**Adjusting pressure in Hf3BC2 (I4/mmm) until the lattice parameter c matches the target**

I am searching for the pressure that brings the lattice parameter c of Hf3BC2 (I4/mmm) to 13.921 Å, within 0.010 Å. Each run is a PBE calculation in VASP. The settings open to me are 0, 4, 8, 12 and 16 GPa, and nothing else.

Run 1 at 0 GPa: 14.081 Å.

Result is too high. From physics, pressure usually shortens the lattice parameters. Next I ran 8 GPa, and it gave 13.922 Å. Close enough to 13.921 Å. Search done.